# Finding a crystal with a given density among crystals of four elements

Which of 12 crystals of four elements has a density of 5.843 g/cm³, within 0.200 g/cm³? We calculate the density for one candidate at a time, with PBEsol in VASP.

We already know the mean atomic mass for each candidate:

\begin{tabular}{lrr}
\hline
candidate & structure & mean atomic mass (u) \\
\hline
TiTa2VSi4 & Pmm2 & 71.63 \\
SbAsTe2S & R3m & 96.79 \\
CuCSN & P6\_3mc & 30.41 \\
AlBSbN & Cm & 43.39 \\
La4BiSbO4 & P4/nmm & 95.04 \\
Pb3TeSeS & Imm2 & 143.37 \\
Y2ZrSiO7 & Cm & 37.19 \\
Rb2GaInSe4 & I-42m & 83.92 \\
ScGaIn2N4 & P3m1 & 50.04 \\
Al2Ga2Sb3P & Amm2 & 73.71 \\
Ga2Ag2TeSe3 & Fmm2 & 89.96 \\
Cs3BiSbBr9 & P3m1 & 103.47 \\
\hline
\end{tabular}

Earlier results for crystals of four elements show that those with a higher mean atomic mass mostly have a higher density. We use this to guide the choice. First we calculate Al2Ga2Sb3P. We get 4.600 g/cm³. Below the target. Next comes SbAsTe2S, with a higher mean atomic mass of 96.79 u. It gives 6.152 g/cm³. Fit a straight line to the last two results. The target sits at a mean atomic mass of about 92.19 u. Ga2Ag2TeSe3, with 89.96 u, is the best match left and yields 5.835 g/cm³. So this crystal is the one we want. The search ends.